Finding a crystal with a target minimum direct gap among crystals that contain scandium

To find a minimum direct gap of 5.766 eV, within 0.200 eV, among 11 crystals that contain scandium, I ran G0W0@PBE calculations in VASP for one candidate after another. The crystal structures had been relaxed with PBE+D3(BJ) before these calculations.

Each candidate's mean atomic mass, which was available beforehand, is given below.

<table>
<tr><th>candidate</th><th>mean atomic mass (u)</th></tr>
<tr><td>Sc2Te3 (R-3m)</td><td>94.5</td></tr>
<tr><td>YScO3 (P3m1)</td><td>36.4</td></tr>
<tr><td>ScInO3 (P3m1)</td><td>41.6</td></tr>
<tr><td>ScNbP2I2 (Pm)</td><td>75.6</td></tr>
<tr><td>ScNbP2Br2 (Pm)</td><td>59.9</td></tr>
<tr><td>ScBiTeSe2 (R3m)</td><td>107.9</td></tr>
<tr><td>ScGaCl6 (R3)</td><td>40.9</td></tr>
<tr><td>ScSb3Te4Se2 (Pm)</td><td>107.9</td></tr>
<tr><td>ScAuCl4 (C2/m)</td><td>64.0</td></tr>
<tr><td>ScBiTe2Se (R3m)</td><td>117.6</td></tr>
<tr><td>LaScTe3 (P3m1)</td><td>113.3</td></tr>
</table>

The choice of the next candidate is guided by earlier results for crystals that contain scandium, in which a higher mean atomic mass mostly coincided with a smaller minimum direct gap.

The calculation for ScBiTe2Se, the first candidate, gives 0.905 eV. That is too low, so the next candidate should have a lower mean atomic mass: ScGaCl6, at 40.9 u. It gave 5.850 eV. That matches the target of 5.766 eV, so this crystal is the one looked for.